At which biaxial strain in the (100) plane does the mean nearest-neighbour distance of Ti6AlInC2 (Pmma) come to 2.2665 Å, within 0.0020 Å? Calculations with PBEsol, run in GPAW 26.7.0, are used to find out. The settings open to calculation are limited to -1.5, 0, +1.5 and +3 %.

A first run at 0 % yields 2.2487 Å.

At this stage the result is too low. It is known that stretching a crystal usually moves its atoms apart, so the search moved to +1.5 %, which gave 2.2596 Å.

On a linear estimate from the two latest runs, the target lies near +2.4 %. The nearest setting is +3 %, giving 2.2653 Å.

As this is within the tolerance around the target, the search ends.